The aim is to find the biaxial strain in the (001) plane that gives Pt2Si (I4/mmm) a Fermi velocity of 11.57 ×10⁵ m/s, within 0.05 ×10⁵ m/s. This is worked out with a series of calculations using r2SCAN in VASP. Only -1, -0.5, 0, +0.5 and +1 % are available as settings for the runs.

The search opens at 0 %, with a result of 11.10 ×10⁵ m/s. That is too low, and a single run does not show which way to go, so the next run is at +0.5 %. It gives 10.49 ×10⁵ m/s.

The linear estimate from the last two runs is about -0.39 %. The nearest setting to that is -0.5 %, and the run there gives 11.44 ×10⁵ m/s. That was a step the right way, but not a big enough one. At -1 %, further along, the result is 11.57 ×10⁵ m/s. With this result inside the tolerance, the search is complete after four runs.